For SiGe (Amm2), the biaxial strain in the (100) plane is varied until the volume per atom is 23.0 Å³ within 0.1 Å³. All runs use PBE in GPAW. The settings open to calculation are -1.2, 0, +1.2 and +2.4 %, and no others.

A first run at +1.2 % yields 22.5 Å³. The current value is too low. It is known that stretching a crystal usually gives it more volume. The next setting is therefore +2.4 %, giving 23.0 Å³. This meets the target within the tolerance. The search ends after two runs.